The task is to tune the share of Ag replaced by Au for MgAg (CsCl type) until its density is 9.121 g/cm³, give or take 0.200 g/cm³. Each run is a PBEsol calculation in VASP 6.6.1. The available settings are 0, 25, 50, 75 and 100 %. No other values can be run.

The search begins at 75 %, where the value is 9.546 g/cm³. Too high. With one point the direction is unclear. A second run at 100 % gives 10.647 g/cm³. That step went the wrong way. A run on the other side, at 25 %, gives 7.317 g/cm³. Between 25 % and 75 % the value passes the target. The next run, at 50 %, gives 8.430 g/cm³. The neighbours 50 % and 75 % enclose the target of 9.121 g/cm³. Still, neither result is within the tolerance. The best available setting is 75 %, with 9.546 g/cm³. A linear estimate places the target at roughly 65 %.